### Finding the biaxial strain in its plane at which HfTeSe (single layer) reaches a target film height

We want the biaxial strain in its plane at which HfTeSe (single layer) has a film height of 3.34 Å. A tolerance of 0.01 Å is allowed. The runs use PBEsol in VASP. Runs are possible only at 0, +1.2, +2.4 and +4.8 %.

Starting at +1.2 % gives 3.30 Å.

Too low. With one point the direction is unclear. A second run at 0 % gives 3.34 Å. The result lies within the tolerance, so the search is over.